Among 12 crystals that contain arsenic, one with a volume per atom of 24.51 Å³, within 0.50 Å³, was sought. Each candidate was calculated in turn with r2SCAN-L in VASP. Known values of mean atomic mass for the candidates are listed below.

| candidate | mean atomic mass (u) |
|---|---|
| Cu3AsSe3S (R3m) | 66.8 |
| B5As4P (R3m) | 38.5 |
| B5As4N (R3m) | 36.8 |
| CdSnAsP (R3m) | 84.3 |
| Ga2CdSnAs4 (I-42m) | 83.8 |
| MoAs (P6_3/mmc) | 85.4 |
| Cu3AsSe2S2 (Cmm2) | 61.0 |
| In3AsN2 (I-4m2) | 74.6 |
| MgSnAsP (R3m) | 62.2 |
| B2SbAs (Cm) | 54.6 |
| Al2InAs3 (P3m1) | 65.6 |
| AlGa2InAs4 (P-42m) | 72.6 |

Earlier results for crystals that contain arsenic showed that those with a higher mean atomic mass mostly had a larger volume per atom. This guided the choice of candidates. The first calculation, for B5As4P, gave a volume per atom of 13.36 Å³. The value fell short of the target, so the search moved to a higher mean atomic mass, taking AlGa2InAs4 (72.6 u). It gave 24.29 Å³. This crystal satisfied the target within the tolerance, and no further candidates were checked.